Let's find the share of Si replaced by Ge at which the maximum zone-centre vibration frequency of WSi2 (I4/mmm) hits 355 cm⁻¹, within 5 cm⁻¹. We use UPET with PET-OMAD-S for each run. The settings we can run are 0, 12.5, 62.5, 87.5 and 100 %, and those are the only ones available to us.

At 87.5 %, our first calculation comes out at 341 cm⁻¹. The value is below the target, and one point doesn't show us the direction. A second run at 100 % gives 260 cm⁻¹. The last step took us further from the target, so we switch sides and run at 12.5 %. The result is 419 cm⁻¹. A straight line through the two most recent points crosses the target at about 48 %. Running at the nearest setting, 62.5 %, gives 354 cm⁻¹. Close enough, so no further runs are needed.